Which of 13 crystals with the rutile structure has a lattice parameter a of 5.108 Å, within 0.100 Å? The lattice parameter a is calculated for one candidate at a time. The calculations use rev-vdW-DF2 in VASP.

For each candidate, the mean atomic mass is known in advance. It is shown below.

| candidate | mean atomic mass (u) |
|---|---|
| TiH2 | 16.63 |
| SeI2 | 110.92 |
| WO2 | 71.95 |
| MgGe2 | 56.52 |
| SiS2 | 30.74 |
| SI2 | 95.29 |
| SiSe2 | 62.01 |
| CuO2 | 31.85 |
| FeBr2 | 71.88 |
| SiO2 | 20.03 |
| TeBr2 | 95.80 |
| GeF2 | 36.88 |
| TeI2 | 127.13 |

Earlier results cover crystals with the rutile structure. In them, the lattice parameter a is mostly larger where the mean atomic mass is higher. This helps decide which candidate to try.

1. First comes MgGe2. Its result is 5.371 Å.
2. Too high. The next candidate needs a lower mean atomic mass. That is GeF2, at 36.88 u. Its result is 5.168 Å.

This is the crystal we were looking for.